Crystals of space group C2/m with a desired effective hole mass

The target is an effective hole mass of 1.71 mₑ within 0.06 mₑ. Candidates are 9 crystals of space group C2/m, calculated successively with PBE in Quantum ESPRESSO. Each candidate's band gap, taken from earlier calculations, is listed in the table.

| candidate | band gap (eV) |
|---|---|
| Y6AlGaN8 | 0.577 |
| MgSnC2N4 | 0.527 |
| KPS3 | 1.844 |
| LaTaPb2O6 | 2.026 |
| Sc5In2N7 | 0.699 |
| Mg4ZnO5 | 3.330 |
| Lu2AlGaO6 | 3.436 |
| YAlN2 | 1.971 |
| MgBiSbSe4 | 1.020 |

For crystals of space group C2/m, earlier results link a larger band gap mostly to a larger effective hole mass. This guides the selection.

For LaTaPb2O6, the first candidate, the effective hole mass is 0.91 mₑ.

This is too low, so a crystal with a larger band gap follows: Mg4ZnO5 (3.330 eV), giving 1.25 mₑ.

To raise the result, the next candidate has a larger band gap: Lu2AlGaO6 at 3.436 eV, yielding 2.65 mₑ.

The search ends without a match. The results so far and the guiding rule place the wanted band gap between 3.330 eV and 3.436 eV, but no untried candidate falls in this interval. The closest result is that of Mg4ZnO5, at 1.25 mₑ.